The question is at which biaxial strain in the (001) plane the mean nearest-neighbour distance of AlAs (zinc blende) reaches 2.4656 Å, within 0.0010 Å, and SG4 calculations in VASP 6.6.1 are used to find it. Runs are only possible at -1.5, -0.75, 0, +0.75 and +1.5 %, so the answer has to come from one of those settings.

The first run, at 0 %, gives 2.4535 Å. The value so far is too low, and since stretching a crystal usually moves its atoms apart, the next setting to try is +1.5 %, which gives 2.4652 Å. This is close enough to the target of 2.4656 Å, and the search ends after two runs.